We have 15 crystals of space group P6_3mc and want one with a band gap of 2.14 eV, give or take 0.10 eV. The band gap is obtained from LDA calculations in GPAW, for one candidate after another. Before these calculations, the structures were relaxed using r2SCAN, which is not the method used for the values here.

The candidates and their known mean atomic masses are as follows.

```
candidate  mean atomic mass (u)
AlGaInSb3                 96.13
GaAl3N4                   25.84
Ga2InN3                   49.38
AlGaInP3                  50.74
CuCSN                     30.41
K6ZnSe4                   55.99
AlGaInAs3                 72.72
AlGaInN3                  42.26
Na6ZnSe3S                 42.94
ZnS                       48.72
K6ZnTe4                   73.67
Na6ZnS4                   30.14
GeSn3C2                   75.46
HfGeO4                    52.52
CdS                       72.23
```

In earlier results for crystals of space group P6_3mc, candidates with a higher mean atomic mass have mostly had a smaller band gap, which points the search in a useful direction.

We calculate AlGaInSb3 first and obtain 0.00 eV.

That is too low, so next we take a crystal with a lower mean atomic mass: K6ZnSe4, whose mean atomic mass is 55.99 u. It gives 1.50 eV.

Fitting a straight line to the last two results gives a mean atomic mass of about 38.86 u for the target. The best match left is AlGaInN3, with 42.26 u, and it gives 0.97 eV.

Here the rule of thumb fails, since AlGaInN3 moves the result away from the target. We bear in mind that the mean atomic mass is not all that counts and continue. To bring the value up, we pick GaAl3N4, whose mean atomic mass of 25.84 u is lower. This yields 3.65 eV.

The linear estimate from the last two results places the target near a mean atomic mass of 35.09 u. The closest remaining candidate is CuCSN, at 30.41 u, which yields 2.20 eV.

This is the crystal we were looking for, and the search ends here.